Calculations with MACE-MPA-0, performed in MACE 0.3.16, are used to find the biaxial strain in the (100) plane at which Al2GaIn3N6 (Cm) has a mean nearest-neighbour distance of 2.000 Å, allowing a deviation of 0.001 Å. Calculations are available only at the settings -1, 0, +1 and +2 %.

A first calculation at 0 % gives a value of 1.994 Å. It is established that stretching a crystal usually moves its atoms apart. Since the value so far is too low, the search moved to +2 %, where the calculation gave 2.006 Å. A straight line fitted to the previous two runs crosses the target at about +1.0 %. The next calculation uses the closest available setting, +1 %, and yields 2.000 Å. Since this value is within the tolerance of the target value, no further runs are needed.